# Matching a target strain normal to the plane in ScAl (CsCl type) through the biaxial strain in the (001) plane

To find the biaxial strain in the (001) plane at which the strain normal to the plane of ScAl (CsCl type) comes to 4.4 % (within 0.4 %), I ran PBE calculations in CP2K. The available runs are at -2.4, -1.2, +1.2 and +2.4 %, and computing at any other setting was not possible.

At +2.4 %, the first calculation comes out at -3.2 %.

So far the result is too low, and a crystal that is stretched in a plane usually gets thinner across it. That points to -1.2 %, and running it gave 1.9 %.

Linearly, the last two runs point to about -3.0 %. I used -2.4 %, the nearest setting, and got 4.2 %.

That is within tolerance of the target, so the search stops here.